At what share of Si replaced by Ti does the maximum zone-centre vibration frequency of SiO2 (P3_221) come to 978.7 cm⁻¹, within 8.0 cm⁻¹? To find out, we ran PBEsol calculations in VASP at several settings. Because runs can only be done at 0, 33.3, 66.7 and 100 %, the question has to be settled at one of these settings.

Starting from 66.7 %, the result is 1048.7 cm⁻¹. Since the value is too high and one point alone gives no direction, we try 0 % next, which yields 1140.3 cm⁻¹. That was the wrong direction. Going back to the other side, at 100 %, gives 975.1 cm⁻¹. This lies within the tolerance of the target, so the search ends here, after three runs.